Target density within a set of crystals of space group P4/mmm

Which of 14 crystals of space group P4/mmm has a density of 15.4 g/cm³, within 0.2 g/cm³? We calculate the density for one candidate at a time, with r2SCAN in the unnamed code. Known mean atomic masses of the candidates:

| candidate | mean atomic mass (u) |
|---|---|
| NiW | 121.27 |
| HfZn2Ga | 94.74 |
| In2CoNi | 86.82 |
| Fe4Co3Rh | 62.89 |
| AlGa4Co5 | 60.05 |
| Ba2LaTaO6 | 69.05 |
| TeSe | 103.29 |
| TaRu3Si2 | 90.05 |
| SrTiGa2O6 | 37.09 |
| Nb5Co4W | 88.41 |
| Al8CoCuRu2 | 45.04 |
| MgZn2Cu | 54.65 |
| Al2CuRh | 55.10 |
| HfSnO4 | 60.20 |

For crystals of space group P4/mmm, earlier results link a higher mean atomic mass mostly to a higher density. The next candidate is chosen accordingly.

TaRu3Si2 comes first and gives 11.1 g/cm³. Too low. We move to a higher mean atomic mass and take NiW (121.27 u), which gives 15.4 g/cm³. This crystal fits the target within tolerance, so the search stops here.